The uniaxial stress of CuAu (P4/mmm) and the strain along [001] under uniaxial stress that delivers it

The question is simple: for which strain along [001] under uniaxial stress does the uniaxial stress of CuAu (P4/mmm) come to 1.27 GPa, within a margin of 0.10 GPa? Calculations with PET-OMAD-S in UPET supply the answer. The choice is limited, as the calculations can be carried out only at -3, -1.5, +1.5 and +3 %.

Starting at -3 %, we obtain -1.13 GPa. So far the value is too low. Since more stretching needs more tensile stress, the next setting to try is -1.5 %, which gives -0.73 GPa. We are heading the right way but have not gone far enough, so +3 % comes next. It gives 1.28 GPa. That lies within the tolerance, and no further runs are needed.